We have 11 crystals that contain oxygen, and we want to find one with a band gap of 5.3 eV, within 0.2 eV. The band gap is calculated with LDA in ABINIT 10.8.3, one candidate at a time. These calculations did not relax the structures themselves. The structures had already been relaxed with HSE06.

We already know the mean atomic mass of every candidate. It is shown in the table below.

| candidate | mean atomic mass (u) |
|---|---|
| BaSnO3 (cubic perovskite) | 61 |
| Ta2O5 (C2/m) | 63 |
| YBiO3 (P-3m1) | 69 |
| Ba2TiSnO6 (Fm-3m) | 54 |
| SrTiO3 (R-3c) | 37 |
| Zr2HfTiO8 (C222) | 45 |
| NaTaO3 (R3c) | 50 |
| Li6PIO5 (F-43m) | 22 |
| KNbO3 (R3m) | 36 |
| SiO2 (C222_1) | 20 |
| Sr2PbO4 (I4/mmm) | 64 |

When we choose among the candidates, a pattern from earlier results helps. In crystals that contain oxygen, those with a higher mean atomic mass mostly have a smaller band gap. We start with Zr2HfTiO8, whose band gap comes out as 3.0 eV. Too low. So the next pick has a lower mean atomic mass. SiO2, with 20 u, gives 5.5 eV. Because this result is within the tolerance, this crystal is the one we were looking for.